Which of 10 selenium-doped crystals has a substitution energy of 2.8 eV, within 0.1 eV? To find out, the substitution energy is calculated with MACE-MPA-0+D3(BJ) in MACE 0.3.16, one candidate at a time. Earlier calculations supply one number per candidate, the change in volume per atom:

```
candidate    crystal structure                                                              defect  change in volume (%)
Cs3RbI2Br2                R-3m                                          Se-doped, cell of 32 atoms                  −0.1
MgCl2                CdI2 type  Se-doped, +1% biaxial strain in the (0001) plane, cell of 54 atoms                   2.1
HgTe               zinc blende                                          Se-doped, cell of 32 atoms                  −1.2
WMo3S8                    Pmm2                                          Se-doped, cell of 24 atoms                   0.8
InSbS                     C2/m                                          Se-doped, cell of 36 atoms                   0.3
Al3GaIn2N6                P3m1                                          Se-doped, cell of 36 atoms                   4.2
Al2GaIn2As5                R3m                                          Se-doped, cell of 30 atoms                  −0.2
LiNbO3                     R3c                                          Se-doped, cell of 40 atoms                   4.0
HfSnS4                    P3m1                                          Se-doped, cell of 24 atoms                   0.7
ZrCl4                     P2/c                                          Se-doped, cell of 30 atoms                   0.7
```

Among selenium-doped crystals, a larger change in volume per atom has mostly gone with a higher substitution energy in earlier results, and the search uses this to pick candidates. Calculated first, Se-doped Cs3RbI2Br2 yields a substitution energy of 2.1 eV. Since the result is too low, the search turns to Se-doped HfSnS4, whose change in volume per atom is larger at 0.7 %. Its result is 0.3 eV. With Se-doped HfSnS4, the result drifts away from the target instead of toward it, so factors besides change in volume per atom play a part. The search moves on. Since the result is too low, the search turns to Se-doped LiNbO3, whose change in volume per atom is larger at 4.0 %. Its result is 4.6 eV. A straight line through the last two results puts the target at a change in volume per atom of about 2.6 %. Of the crystals left, Se-doped MgCl2 comes nearest, at 2.1 %, and gives 2.8 eV. That matches the target of 2.8 eV within the tolerance, so the search ends with this crystal.